Using PBE in the unnamed code, the volume per atom is calculated candidate by candidate until one of the 12 crystals that contain tantalum comes within 0.400 Å³ of 20.810 Å³.

The following table lists the known mean atomic mass of each candidate.

| candidate | structure | mean atomic mass (u) |
|---|---|---|
| TaNbO | P4/mmm | 96.6 |
| Ta5W | Cmmm | 181.4 |
| TaBe3Al | Pm-3m | 47.0 |
| Ta2Ru | antifluorite | 154.3 |
| TiTa2 | cubic Laves | 136.6 |
| TaF | zinc blende | 100.0 |
| Ta2Si2O | P6/mmm | 86.8 |
| TaAl3O | Pm-3m | 55.6 |
| ZrTa3N4 | P-6m2 | 86.3 |
| Ta2Tl | cubic Laves | 188.8 |
| CaTa | CsCl type | 110.5 |
| SrTa | P4/mmm | 134.3 |

Earlier results for crystals that contain tantalum show that those with a higher mean atomic mass mostly have a larger volume per atom. This guides the choice of candidates.

First in line is Ta5W, with a volume per atom of 17.853 Å³.

Too low. The search turns to Ta2Tl, whose mean atomic mass of 188.8 u is higher, and finds 21.034 Å³.

This crystal is the one that was looked for, found after two runs.